A crystal with a wanted density of states near the Fermi level among films with (100) faces

Problem: which of 9 films with (100) faces has a density of states near the Fermi level of 0.37 states/eV per atom, within 0.01 states/eV per atom? The density of states near the Fermi level is calculated for one candidate at a time with PBEsol in Quantum ESPRESSO 7.5.

From earlier calculations we already have the mean nearest-neighbour distance for every candidate:

\begin{tabular}{lrrr}
\hline
candidate & crystal structure & film & mean nearest-neighbour distance (Å) \\
\hline
NiB(100) & Cmcm & 7.2 Å & 1.889 \\
PdSi(100) & Pnma & 11.1 Å & 2.409 \\
Mn2AlB2(100) & Cmmm & 7.2 Å & 1.997 \\
TaNbC2(100) & C2/m & 15.7 Å & 2.170 \\
ZrNiSi2(100) & Pmn2\_1 & 5.8 Å & 2.427 \\
Ti2CN(100) & Pmmn & 4.5 Å & 2.062 \\
Ti2SiGe(100) & – & 7 Å, Ti at the surface & 2.477 \\
Cr2SO3(100) & – & 9 Å, S at the surface & 1.890 \\
Zr5CN4(100) & C2/m & 14.0 Å & 2.200 \\
\hline
\end{tabular}

For films with (100) faces, a larger mean nearest-neighbour distance mostly goes with a higher density of states near the Fermi level, as earlier results show. We use this to choose. We begin with TaNbC2(100) and obtain 0.39 states/eV per atom. To bring the value down, Ti2CN(100) is calculated (mean nearest-neighbour distance 2.062 Å, smaller): 0.44 states/eV per atom. Contrary to expectation, Ti2CN(100) takes us further from the target, a sign that mean nearest-neighbour distance is not all that counts. We continue searching. To bring the value down, Cr2SO3(100) is calculated (mean nearest-neighbour distance 1.890 Å, smaller): 0.36 states/eV per atom. Since this crystal meets the target, the search is complete after three runs.